A search of crystals that contain zirconium by band gap

The goal is to find which of 10 crystals that contain zirconium has a band gap of 1.025 eV, within 0.070 eV. The band gap is calculated with PBE+U in GPAW 26.7.0, one candidate at a time. These calculations start from structures that had already been relaxed with PBEsol. The following table gives the mean atomic mass of each candidate, which is already known.

| candidate | mean atomic mass (u) |
|---|---|
| CaZrCo2O6 (R32) | 35 |
| ZrCo2PbO6 (P4/mmm) | 51 |
| ZrHfV2O8 (C222) | 42 |
| ZrHfGe2O8 (C222) | 45 |
| BaZrCo2O6 (P4/mmm) | 44 |
| ZrHf2NbO8 (Pmm2) | 56 |
| SrZrCo2O6 (P4/mmm) | 39 |
| BaZrCuO4 (I4mm) | 51 |
| CaZrCo2O6 (P4/mmm) | 35 |
| ZrV3O8 (C2/m) | 31 |

We use a trend to guide the search. For crystals that contain zirconium, earlier results link a higher mean atomic mass to a smaller band gap in most cases. First, CaZrCo2O6 (R32) is calculated. The result is 1.631 eV. This is too high. The next choice is SrZrCo2O6, which has a higher mean atomic mass of 39 u. Its result is 0.999 eV. The result lies within the tolerance. This crystal is the answer, found after two runs.